We now use VASP 6.6.1 and PBEsol to find out at what strain along [1-100] under uniaxial stress the volume per atom of ZrTaWC3 (P-3m1) comes to 11.094 Å³, allowing a tolerance of 0.006 Å³. You cannot pick any setting you like, though. A run can be carried out at -2.4, -1.6, -0.8 and 0 % only.

A first run at 0 % returns 11.221 Å³.

So far the value is too high. Since stretching a crystal usually gives it more volume, the next setting to try is −1.6 %, which gives 11.136 Å³.

Fitting a straight line to the last two runs puts the target at about −2.39 %. Running at the nearest available setting, −2.4 %, we obtain 11.094 Å³.

This lies within the tolerance, so the search is finished after three runs.